Here we're looking for the biaxial strain in the (110) plane that gives Al2Cu (I4/mcm) a density of 4.43 g/cm³, within 0.01 g/cm³. The calculations are done with PBEsol in VASP 6.6.1. We can only run it at 0, +1, +2 and +3 %, so those are the settings to pick from.

We start at +2 % and get 4.39 g/cm³. The value so far is too low, and we know that stretching a crystal usually lowers its density. That points us to 0 %, which gives 4.49 g/cm³. From a straight line through the last two runs, the target should be around +1.2 %. We run at +1 %, the nearest available setting, and get 4.43 g/cm³. This result meets the target within the tolerance, and with three runs made, we're finished.

For reference, this is the full list of runs, kept in the order we ran them.

| strain (%) | density (g/cm³) |
|---|---|
| 2 | 4.39 |
| 0 | 4.49 |
| 1 | 4.43 |